**Adjusting pressure to reach a chosen lattice parameter a in Ga2InAsP2 (P3m1)**

Goal: a lattice parameter a of 3.9169 Å (tolerance 0.0050 Å) for Ga2InAsP2 (P3m1), by adjusting the pressure. Method: PBEsol in VASP. My runs are restricted to a fixed set of settings, namely 0, 2, 4 and 6 GPa.

I began with a run at 6 GPa, which gave 3.8893 Å.

So far the result is too low. It is known that pressure usually shortens the lattice parameters. On that basis I continued with 4 GPa, which gave 3.9191 Å. The result lies within the tolerance of the target, so no further runs are needed.